The search seeks, among 11 crystals of space group Imm2, one with a Debye temperature of 316 K to within 4 K, calculating each candidate in turn with GFN1-xTB in tblite.

For each candidate the mean atomic mass is known beforehand:

| candidate | mean atomic mass (u) |
|---|---|
| Al2InP3 | 44 |
| Al5As4P | 47 |
| Al3Ga2As4P | 55 |
| Al5As2P3 | 38 |
| Si2Ge3Sn | 65 |
| Si7GeSn2 | 51 |
| Al3As2P | 44 |
| AlGa2As2P | 58 |
| SiGe7Sn2 | 77 |
| Si5Sn | 43 |
| Al5SbP4 | 38 |

In earlier results for crystals of space group Imm2, those with a higher mean atomic mass mostly showed a lower Debye temperature. Candidates are chosen with this in mind.

For AlGa2As2P, the first candidate, the Debye temperature comes out as 322 K. The value is too high. Si2Ge3Sn is calculated next, because its mean atomic mass of 65 u is higher. The result is 315 K. This crystal meets the criterion, and the search concludes after two runs.